# Finding the biaxial strain in the (0001) plane at which ZnS (P6_3mc) has the desired minimum direct gap

To find the biaxial strain in the (0001) plane at which ZnS (P6_3mc) has a minimum direct gap of 1.780 eV (within 0.020 eV), I ran PBEsol calculations in VASP. Calculations can only be done at 0, +1.2, +2.4 and +3.6 %.

Starting at 0 %, the result is 2.122 eV.

The first result, taken at the outermost setting, exceeded the target. The search can only move one way from there, so +1.2 % followed, giving 2.035 eV.

The last step helped but did not go far enough. At +3.6 %, further in the same direction, the result is 1.779 eV.

The search ends at +3.6 %, where the value of 1.779 eV meets the target. It needed three runs.